To find the strain along [110] under uniaxial stress at which the mean nearest-neighbour distance of Li2MnFeO4 (I-4m2) comes to 1.9989 Å (within 0.0007 Å), I ran PBE calculations in VASP 6.6.1. Runs were only possible at -2, -1, 0, +1 and +2 %, so the answer is limited to those points.

At 0 %, the first calculation comes out at 2.0044 Å. Given that stretching a crystal usually moves its atoms apart and that the result is too high, −2 % is next. That run returned 1.9975 Å. The target lies between the results at −2 % and 0 %, so the next run is at −1 %, in between. It gives 2.0009 Å. Neither −2 % nor −1 % gets within tolerance, although 1.9989 Å lies between their results and no setting sits between them. Best of the two is −2 % with 1.9975 Å. Linear interpolation suggests the target corresponds to about −1.6 %.